**Pressure as a handle on the band gap of MnTe (I-4m2)**

So, for MnTe (I-4m2), we're looking for the pressure where the band gap comes out at 1.047 eV, within 0.020 eV. Each run is an RPBE calculation in GPAW. These calculations start from structures relaxed earlier with another method, namely PBEsol. Before guessing, remember that the setting can only be 0, 1.5, 3 and 6 GPa, because those are the runs we are able to do.

Starting with 0 GPa, the result is 1.228 eV. Look at where we started: an end of the range, and the value was already too high. Only one direction is left, so we go to 3 GPa, which gives 1.038 eV. So we are within the tolerance of the target and can stop here. Between the runs, an interpolation puts exactly 1.047 eV at about 2.86 GPa.